### Finding the biaxial strain in the (001) plane that gives Ge2SnO6 (C2) a target in-plane stress

Here we search for the biaxial strain in the (001) plane that brings the in-plane stress of Ge2SnO6 (C2) to 1.1 GPa within 0.1 GPa, using PET-OMat-S in UPET 0.3.1. Only -2.4, -1.2, +1.2 and +2.4 % can be chosen as settings for a run.

The first run, at -1.2 %, gives -0.7 GPa. The value so far is too low. Since more stretching needs more tensile stress, the next run uses +2.4 %, which gives 1.1 GPa. That is within the tolerance, and the search ends here.